The question is which of 12 crystals that contain oxygen has a Debye temperature of 563 K, within 10 K. To answer it, the Debye temperature is calculated with r2SCAN in VASP, one candidate after the other.

Below, the mean nearest-neighbour distance of each candidate is given as found in earlier calculations.

| candidate | mean nearest-neighbour distance (Å) |
|---|---|
| CaTaNO2 (P4/mmm) | 2.16 |
| Gd2O3 (P-4m2) | 2.30 |
| CdCoO2 (P4/mmm) | 2.23 |
| SrNbO3 (cubic perovskite) | 2.19 |
| LaGaO3 (cubic perovskite) | 2.10 |
| AlGaO3 (cubic perovskite) | 1.96 |
| SnO2 (Pbca) | 2.05 |
| ZrTiAl4O10 (Amm2) | 1.87 |
| WSO2 (P4/mmm) | 2.01 |
| PbZrO3 (cubic perovskite) | 2.25 |
| CaSnO3 (cubic perovskite) | 2.18 |
| LaAlO3 (cubic perovskite) | 2.05 |

Within crystals that contain oxygen, those with a larger mean nearest-neighbour distance have mostly shown a lower Debye temperature in earlier results, and this guides the search.

We start with PbZrO3, which gives 447 K.

Too low. A smaller mean nearest-neighbour distance should help, so LaGaO3 (2.10 Å) comes next and yields 590 K.

Next comes CaTaNO2, whose mean nearest-neighbour distance of 2.16 Å is closest to the linear estimate of 2.13 Å. Its result is 608 K.

For CaTaNO2, the result moved away from the target. This shows that the mean nearest-neighbour distance is not the whole story. The search goes on from here. Since the value is too high, we turn to CdCoO2, with a larger mean nearest-neighbour distance of 2.23 Å. The result is 428 K.

A linear estimate based on the last two results points to a mean nearest-neighbour distance of about 2.18 Å, and CaSnO3, the nearest remaining candidate at 2.18 Å, yields 600 K.

A linear estimate from the last two results places the target near a mean nearest-neighbour distance of 2.19 Å. The closest remaining candidate is SrNbO3 (2.19 Å), which yields 556 K.

This crystal is the one that was looked for, and the search ends here.